## Identifying a crystal with a prescribed minimum direct gap among films that contain scandium

We searched among 9 films that contain scandium for one with a minimum direct gap of 3.58 eV, within 0.10 eV, calculating the minimum direct gap with PBE in VASP 6.6.1 for one candidate at a time.

The candidates and their mean nearest-neighbour distance, taken from earlier calculations, are summarised in the following table.

```
candidate	crystal structure	film	mean nearest-neighbour distance (Å)
ScCoTe(110)	half-Heusler	4.3 Å	2.37
ScAlO3(11-20)	R3c	10.2 Å	1.90
ScInN2(010)	Pmmn	4.6 Å	2.22
ScInCdO4(11-20)	R3m	5.2 Å	2.06
ScN(110)	rock salt	9.6 Å	2.12
Y3Sc2InN6(010)	–	7 Å, Y at the surface	2.31
CuScO2(11-20)	P6_3/mmc	6.5 Å	1.88
Sc2AlN3(001)	C2/m	11.8 Å	2.08
ScCuS2(11-20)	P3m1	5.6 Å	2.32
```

For films that contain scandium, a larger mean nearest-neighbour distance has mostly been found alongside a smaller minimum direct gap in earlier results, which informed the order in which candidates were examined.

The initial calculation, for ScCuS2(11-20), gives 1.10 eV.

As the value lies below the target, the search continued with ScAlO3(11-20), which has a smaller mean nearest-neighbour distance of 1.90 Å and gives 3.86 eV.

This is above the target, so we turned to a crystal with a larger mean nearest-neighbour distance, namely ScInCdO4(11-20) (2.06 Å), which gives 1.37 eV.

The search does not yield a crystal with the desired properties. On the basis of the results already in hand and the rule that directed the choice of candidates, such a crystal would have a mean nearest-neighbour distance from 1.90 Å to 2.06 Å, but none of the untried candidates lies in this range. The nearest approach to it came from ScAlO3(11-20), with 3.86 eV.